Among 14 crystals of space group I4/mmm, we searched for one with a maximum atomic spin moment of 2.9 μB to within 0.2 μB. Each candidate was calculated in turn with PBE+U as implemented in VASP.

The table below lists the volume per atom of each candidate, taken from earlier calculations.

```
candidate    volume per atom (Å³)
Ba2MnIrO6                    14.1
Gd6Al23B                     19.0
Y4TiFe2O10                   12.2
Lu4Mn3O10                    11.9
Ba2MnTeO6                    14.3
Gd2Ga10Pd                    19.6
Ba5Mn3O10                    16.1
Eu2NiHg10                    26.6
Eu4PdGe12                    21.2
SrLa2Cr2O7                   13.2
Gd2Cu6P5                     15.6
Cs2RbMnF6                    20.7
Ba5Mn2BiO10                  16.4
Li2Y2Mn3O10                  10.7
```

For crystals of space group I4/mmm, earlier results indicate that the maximum atomic spin moment is mostly larger where the volume per atom is larger. The choice of candidates follows this trend.

The first calculation, for Ba5Mn2BiO10, gave 3.7 μB. To lower the result, the next candidate needed a smaller volume per atom. Ba2MnTeO6, with 14.3 Å³, gave 4.6 μB. The value for Ba2MnTeO6 moved away from the target, which the rule of thumb did not predict. Other factors besides the volume per atom are involved. Since the value was above the target, we chose a crystal with a smaller volume per atom. The choice was Li2Y2Mn3O10, at 10.7 Å³, which gave 3.0 μB. It is therefore the crystal that was looked for. The search required three runs.